# GaIn3O6 (R3): the share of In replaced by Lu at which a target density is reached

It is to be determined at which share of In replaced by Lu a density of 8.199 g/cm³ ± 0.100 g/cm³ is obtained for GaIn3O6 (R3). PBE+D3 calculations are run in CP2K 2026.2 for this. No settings other than 0, 33.3, 66.7 and 100 % are accessible for the runs.

First, 33.3 % is tried. This gives 7.551 g/cm³. This is too low, and with one run it is not yet known which way to go. A second run is made at 0 %, giving 6.857 g/cm³. About 64 % is obtained as a linear estimate from the last two runs. 66.7 % is the nearest setting available, and 8.267 g/cm³ is found there. With this, the target of 8.199 g/cm³ is met within the tolerance, and the search is ended.